**Finding the share of Ru replaced by Rh that gives Ru (fcc) a chosen lattice parameter a**

The question here is at which share of Ru replaced by Rh the lattice parameter a of Ru (fcc) comes to 3.7777 Å, to within 0.0005 Å. Calculations with PET-OMAD-S in UPET 0.3.1 are used to find it. For this question, results are available only for 0, 25, 50, 75 and 100 %.

Our starting point is 0 %. There the result is 3.7677 Å. Since the first run sat at an extreme setting and gave too low a value, only one direction is left to search. The next run used 50 %. It gave 3.7707 Å. We moved in the right direction but did not go far enough. The next run is at 100 %, further on, and gives 3.7777 Å. This is within the tolerance, so the search ends here.